Calculations with PBEsol in VASP determine at which strain along [0001] under uniaxial stress the effective hole mass of TiSi6C7 (R3m) comes to 0.799 mₑ within 0.002 mₑ. The available settings are limited to -1.5, -0.75, 0, +0.75 and +1.5 %.

At 0 %, the first calculation yields 0.813 mₑ. This is too high, and a single run does not show which way to go, so we add a run at +0.75 %. It gives 0.805 mₑ. A straight line through the last two runs reaches the target at about +1.31 %. The nearest available setting is +1.5 %, which gives 0.800 mₑ. The result meets the target of 0.799 mₑ within the tolerance, so the search stops after three runs.